For Pd (fcc), we look for the thickness of a film with (111) faces that brings the mean nearest-neighbour distance to 2.7434 Å, allowing a deviation of 0.0009 Å, and we do so by running MEAM calculations in LAMMPS 22 Jul 2025. The calculations, however, can be carried out only at 4.5, 8.9, 13.4 and 17.9 Å, so any answer has to come from among these settings.

We begin at 8.9 Å, where the calculation yields 2.7362 Å. The value is below the target, but from one run alone we cannot tell in which direction to go. A second run at 13.4 Å gives 2.7409 Å. Going on in the same direction, to 17.9 Å, because the last step did not go far enough, we obtain 2.7432 Å. This meets the target of 2.7434 Å within the tolerance, which brings the search to an end.